## Log: screening crystals of space group P-4m2 that contain tin by entropy at 298 K

Target: an entropy at 298 K of 28.86 J/(K·mol of atoms), within 0.80 J/(K·mol of atoms), among 10 crystals of space group P-4m2 that contain tin. Calculations are PBEsol in VASP, one candidate per run.

The volume per atom for every candidate is known from previous runs. Here they are:

| candidate | volume per atom (Å³) |
|---|---|
| Ge3Sn | 25.65 |
| Ge2SnPb | 30.04 |
| HfTiNi2Sn2 | 17.62 |
| Si2GeSn | 24.00 |
| ZrTiNi2Sn2 | 17.79 |
| Si5Sn3 | 25.03 |
| SiSnC2 | 12.88 |
| ZrHfNi2Sn2 | 18.48 |
| Si7Sn | 21.61 |
| GeSnPb2 | 34.77 |

For crystals of space group P-4m2 that contain tin, earlier results suggest that when the volume per atom is larger, the entropy at 298 K is mostly higher as well. That guides my next pick.

The first candidate is SiSnC2, and its entropy at 298 K comes out as 14.24 J/(K·mol of atoms). To bring the value up I chose Si7Sn, whose volume per atom of 21.61 Å³ is larger. Its result is 22.58 J/(K·mol of atoms). Linear estimate: volume per atom about 28.18 Å³. Nearest remaining: Ge2SnPb, 30.04 Å³. Result: 42.32 J/(K·mol of atoms). A straight line through the last two results puts the target at a volume per atom of about 24.29 Å³. Among those left, Si2GeSn comes nearest (24.00 Å³), and it gives 28.78 J/(K·mol of atoms). Close enough to 28.86 J/(K·mol of atoms). This is the one.